Target for Ta3V8W (R3m): volume per atom of 15.08 Å³, tolerance 0.03 Å³. The setting varied is biaxial strain in the (0001) plane. Calculations use PET-OMat-S in UPET. Runs are possible only at -2.4, -1.2, 0, +1.2 and +2.4 %.

At -1.2 % the result is 14.77 Å³.

Current result: too low. Because stretching a crystal usually gives it more volume, 0 % is the setting to try next. The run gives 14.93 Å³.

Straight-line estimate: +1.1 %. Next run at +1.2 %, the nearest available, returns 15.08 Å³.

This result is close enough to 15.08 Å³, and the search ends.

All runs described above are listed below in the order they were made.

| strain (%) | volume per atom (Å³) |
|---|---|
| -1.2 | 14.77 |
| 0 | 14.93 |
| 1.2 | 15.08 |